### Finding which of the crystals that contain niobium reach a wanted Debye temperature

The aim is to find which of 8 crystals that contain niobium has a Debye temperature of 612 K, within 10 K. The Debye temperature is calculated for one candidate at a time, with HSE06 in the unnamed code. The candidates are listed below together with their mean nearest-neighbour distance. Each value is taken from earlier calculations.

```
candidate           mean nearest-neighbour distance (Å)
Nb2NiSi2 (Immm)                                    2.41
Nb3V3CoRh (R3)                                     2.48
Nb2PtSi2 (Immm)                                    2.47
NbMoSi4 (P4/mmm)                                   2.62
NbAu3 (P4/mmm)                                     2.89
NbAl5Ni4 (P4/mmm)                                  2.51
TaNbAl10Pt4 (Cmmm)                                 2.60
NbV3C4 (Pm-3m)                                     2.11
```

For crystals that contain niobium, earlier results link mean nearest-neighbour distance and Debye temperature. Those with a larger mean nearest-neighbour distance mostly have a lower Debye temperature. This relation guides the choice. Nb2PtSi2 is calculated first. The result is 468 K. Being below the target, this calls for a candidate with a smaller mean nearest-neighbour distance. Nb2NiSi2, at 2.41 Å, gives 605 K. The target was 612 K, and this result lies within the tolerance. This crystal is therefore the one that was sought.